Using VASP 6.6.1 with PBE, candidates from 10 crystals of space group Pnma are calculated one by one until one has a Young's modulus of 42 GPa within 9 GPa.

Earlier calculations give the mean nearest-neighbour distance of each candidate:

| candidate | mean nearest-neighbour distance (Å) |
|---|---|
| CoMoSi | 2.35 |
| MgCuP | 2.47 |
| LiMgP | 2.55 |
| Li3NO4 | 1.58 |
| PtSi | 2.44 |
| CoReP | 2.22 |
| LaSeBr | 3.05 |
| Mg3PN | 2.23 |
| YCoO3 | 2.00 |
| MgAgP | 2.58 |

For crystals of space group Pnma, a larger mean nearest-neighbour distance has mostly gone with a lower Young's modulus in earlier results. The choice is guided by that.

Starting with CoMoSi gives 297 GPa. Above target, so the search moves to a larger mean nearest-neighbour distance: LaSeBr at 3.05 Å gives 44 GPa. The search ends here, after two runs: this crystal meets the target, 42 GPa.